The aim is the thickness of a film with (11-20) faces at which the minimum direct gap of ZnTe (wurtzite) comes to 1.84 eV, within 0.04 eV. The runs use PBE in VASP 6.6.1. The accessible settings are limited to 4.4, 6.5, 8.7 and 10.9 Å.

The search starts at 6.5 Å, which gives 2.16 eV.

The value lies above the target. With one point the direction is unknown, so a second run follows at 10.9 Å, giving 1.84 eV. This matches the target within the tolerance. The search ends here, after two runs.